Among 9 crystals with the fcc structure, we are looking for a Young's modulus of 138 GPa, within 6 GPa, calculating one candidate after another with MACE-MPA-0 in MACE.

Earlier calculations already give the volume per atom of each candidate, listed below.

| candidate | volume per atom (Å³) |
|---|---|
| Cu | 12.1 |
| Ru | 14.0 |
| Pt | 15.7 |
| Pd | 15.5 |
| Mg | 22.9 |
| Ca | 42.6 |
| In | 27.2 |
| Fe | 10.3 |
| Pb | 31.3 |

Earlier results for crystals with the fcc structure show that those with a larger volume per atom mostly have a lower Young's modulus. We use this to guide the choice.

We began with Mg, whose Young's modulus comes out at 38 GPa. The value is too low, so we went for Pt, which has a smaller volume per atom of 15.7 Å³. It gives 138 GPa. That matches the target of 138 GPa, so this crystal is our answer and the search is done.